This section determines the share of Cr replaced by W for which Cr (bcc) has a lattice parameter a of 3.17 Å, with a tolerance of 0.02 Å. The calculations were done with VASP at the PBEsol level. Calculations are available only at the following settings: 0, 25, 50, 75 and 100 %.

The first run, at 0 %, gives 2.81 Å. Run 1 was made at an extreme setting. Its result falls short of the target, which leaves the settings on one side as the only candidates. 25 % follows and yields 2.91 Å. A straight line through the last two points meets the target at about 90 %, so the next run is at 100 %, the nearest available setting. It gives 3.16 Å. This is within the tolerance, and the search ends.